**Search over biaxial strain in the (10-10) plane for a chosen density of AlGa2As3 (P3m1)**

I want the biaxial strain in the (10-10) plane at which AlGa2As3 (P3m1) has a density of 4.711 g/cm³, to within 0.007 g/cm³. The runs are GFN1-xTB calculations in tblite 0.8.0. I can only run the calculations at -2.4, -1.6, -0.8 and 0 %.

Run 1, at 0 %, gives 4.663 g/cm³.

Stretching a crystal usually lowers its density. With the current value too low, that points me to -1.6 %, and the run there gives 4.755 g/cm³.

A straight line through the last two runs reaches the target at about -0.83 %. The nearest available setting is -0.8 %, which gives 4.710 g/cm³.

That is within the tolerance, so I stop here after three runs.